Among 12 films with (010) faces, we searched for one with an electron affinity of 3.935 eV, within 0.090 eV, calculating one candidate at a time with GPAW at the PBE0@PBE level. Prior to these calculations, all structures were relaxed with LDA. Table entries below give the band gap of each candidate as known from earlier calculations.

| candidate | crystal structure | film | band gap (eV) |
|---|---|---|---|
| Ga2S3(010) | Cc | 12.6 Å | 3.834 |
| Ga3AlAs4(010) | Cm | 5.9 Å | 2.141 |
| MgZn2TeS2(010) | – | 12 Å, Te at the surface | 2.782 |
| ZrO2(010) | P2_1/c | 10.4 Å | 4.133 |
| Li2TaNbN4(010) | C2/m | 7.6 Å | 2.443 |
| Si2GeN4(010) | P2_1/m | 7.4 Å | 3.087 |
| Al3GaSbAs3(010) | Cm | 8.1 Å | 2.199 |
| GeSe2(010) | Fdd2 | 9.7 Å | 3.106 |
| ZnCd2Te2Se(010) | Imm2 | 10.9 Å | 2.631 |
| YTaO4(010) | P2/c | 5.4 Å | 7.479 |
| ZnCdHgS3(010) | Imm2 | 4.0 Å | 3.463 |
| MgZn2SeS2(010) | – | 12 Å, Se at the surface | 4.063 |

Earlier results for films with (010) faces show that those with a larger band gap mostly have a smaller electron affinity. This guides the choice among the candidates.

1. The first candidate is Li2TaNbN4(010), with a calculated electron affinity of 2.865 eV.
2. Since the result falls short of the target, we moved to a smaller band gap and calculated Ga3AlAs4(010) (2.141 eV), obtaining 3.954 eV.

With this result, the search has found the crystal it was looking for, after two runs.